## Tuning of the mean nearest-neighbour distance of GaInN2 (R3m) by strain along [0001] under uniaxial stress

At which strain along [0001] under uniaxial stress does the mean nearest-neighbour distance of GaInN2 (R3m) come to 1.9839 Å, within 0.0010 Å? This is answered by LDA calculations carried out in CP2K 2026.2. Results can be obtained at 0, +1.2, +2.4 and +3.6 % and at no intermediate or additional settings.

The calculation at +1.2 % yields 1.9902 Å. It is known that stretching a crystal usually moves its atoms apart. With the current value too high, 0 % was therefore chosen next, and 1.9841 Å was obtained. With this, 1.9839 Å is matched within the tolerance after two runs, and the search is closed.